In this exercise, we look for the share of S replaced by Te at which CdS (zinc blende) has a volume per atom of 30.34 Å³, to within 0.50 Å³. The calculations use PBEsol in VASP. You can only run the calculation at the following settings: 0, 25, 50, 75 and 100 %.

Our first run is at 50 %. The result is 29.24 Å³. This value is below the target. With only one point, the direction is not yet clear, so we try 25 % next and get 26.97 Å³. The last step went the wrong way, so the next run is on the other side, at 100 %. It gives 34.21 Å³. One of the runs at 50 % and 100 % is above the target and the other below, so we go to 75 % in between. The result is 31.65 Å³. Between 50 % and 75 % there is no other setting to try, and the target of 30.34 Å³ falls between their results. Neither result is within the tolerance. We report 50 % as the closest, with 29.24 Å³, and note that a straight line between the two results crosses 30.34 Å³ at about 61 %.